Finding the pressure at which ScGa2InO6 (P3m1) has a desired minimum direct gap

This study addressed the pressure required for a minimum direct gap of 2.098 eV in ScGa2InO6 (P3m1), within 0.010 eV. The minimum direct gap was calculated with PBE using GPAW 26.7.0. The geometries were taken from an earlier relaxation with PBEsol. Only the settings 0, 2, 4 and 6 GPa were available for the calculations.

We started at 0 GPa and obtained 2.021 eV.

With the first result too low at an end of the available range, all remaining candidates lay on a single side. 4 GPa was tried next and gave 2.174 eV.

Drawing a straight line through the last two points gave an estimate of about 2.0 GPa. The nearest available setting was 2 GPa, which gave 2.099 eV.

With this value within the tolerance, the search ended.